**Selecting from crystals of four elements by minimum direct gap**

To find a minimum direct gap of 2.978 eV within 0.100 eV among 8 crystals of four elements, candidates are calculated one at a time with DD-RSH-CAM in VASP 6.6.1. All crystal structures were relaxed beforehand with HSE06+D3.

Each candidate's mean atomic mass, already known, is listed in the table.

| candidate | mean atomic mass (u) |
|---|---|
| H4CSN2 (Pnma) | 9.5 |
| H2C5S2N2 (P2_1/c) | 14.0 |
| TeH4CN2 (Pnma) | 21.5 |
| H4SeCN2 (Pnma) | 15.4 |
| AlSiPS (P3m1) | 29.5 |
| H4CN2O (Pnma) | 7.5 |
| AlGePS (P3m1) | 40.7 |
| AlSnPS (P3m1) | 52.2 |

Previous results for crystals of four elements link a higher mean atomic mass mostly to a smaller minimum direct gap, and the choice is based on this. We start with H4CN2O, whose minimum direct gap comes out as 9.445 eV. Too high. The next candidate has a higher mean atomic mass: AlSnPS, at 52.2 u, gives 1.871 eV. A straight line through the last two results puts the target at a mean atomic mass of about 45.7 u. Of those left, AlGePS (40.7 u) comes nearest and gives 2.811 eV. A lower mean atomic mass should raise the result, so AlSiPS (29.5 u) is calculated next, giving 3.029 eV. The search therefore ends here, with this crystal as the one sought.